This protocol describes a search for the number of layers at which the band gap of SnO (Pmn2_1) equals 1.52 eV within 0.05 eV. All runs use PBE+D3(BJ) in VASP 6.6.1. Keep in mind that calculations are possible at 1, 2, 3 and 4 layers and at no other settings.

Run 1 is made at 1 layer. Result: 2.54 eV. The first run used a setting at one end of the available range, and its result came out too high. Only settings on one side are left to try, so the next run uses 3 layers. It gives 1.69 eV.

Since the last step moved toward the target but fell short, we continue in the same direction to 4 layers, which yields 1.54 eV. This lies within the tolerance around the target of 1.52 eV, so the search ends after three runs.